### Screening crystals of three elements by volume per atom

Target: a volume per atom of 21.1 Å³, give or take 0.6 Å³. Candidates: 15 crystals of three elements. Method: PBEsol+D3 in GPAW 26.7.0, one crystal per run.

For each candidate we already have the mean atomic mass:

```
candidate                  mean atomic mass (u)
Cd2SeS (P3m1)                              84.0
TaSeS (P3m1)                               97.3
PtTeSe (P3m1)                             133.9
TiNCl (Pmmn)                               32.4
BaTaO3 (cubic perovskite)                  73.3
ZrTiN2 (P4/mmm)                            41.8
BaTiO3 (P4mm)                              46.6
SrFeO3 (cubic perovskite)                  38.3
GaInAs2 (P-4m2)                            83.6
WSeS (P-3m1)                               98.3
BaPbO3 (cubic perovskite)                  78.5
BiTeBr (P3m1)                             138.8
TiTeSe (P3m1)                              84.8
HfPbO3 (cubic perovskite)                  86.7
SnSeS (P3m1)                               76.6
```

Earlier results on crystals of three elements link the two properties. Where the mean atomic mass is higher, the volume per atom is mostly larger as well, and this guides which candidate to try.

Starting with SrFeO3, we get a volume per atom of 10.8 Å³. Below target. Next is HfPbO3, with a higher mean atomic mass of 86.7 u. Result: 13.9 Å³. Since that is too low, we pick a crystal with a higher mean atomic mass, namely PtTeSe at 133.9 u. It gives 20.9 Å³. That fits, so the search stops with this crystal after three runs.